Biaxial strain in the (001) plane as a control parameter for the density of Ni2Pt (P2/m)

For Ni2Pt (P2/m), the biaxial strain in the (001) plane is sought at which the density comes to 14.43 g/cm³, with a tolerance of 0.01 g/cm³. Each run is an EAM calculation in LAMMPS. Calculations are available only at 0, +0.5, +1 and +1.5 %.

The initial run is made at +1.5 % and gives 14.35 g/cm³. It is known that stretching a crystal usually lowers its density. Given a result that is too low, the search continued with +1 %, which gave 14.43 g/cm³. The value falls within the tolerance, which ends the search after two runs.